MgO (wurtzite): volume per atom against strain along [0001] under uniaxial stress

We look for the strain along [0001] under uniaxial stress that brings the volume per atom of MgO (wurtzite) to 11.89 Å³. A deviation of 0.01 Å³ is allowed. The method is r2SCAN, in the unnamed code. The choice of setting is limited to 0, +0.8, +1.6 and +2.4 %.

The first run is at +0.8 %. It gives 11.82 Å³. The result is too low. Recall that stretching a crystal usually gives it more volume. We therefore try +2.4 % and get 11.89 Å³. The value lies within the tolerance, so we stop.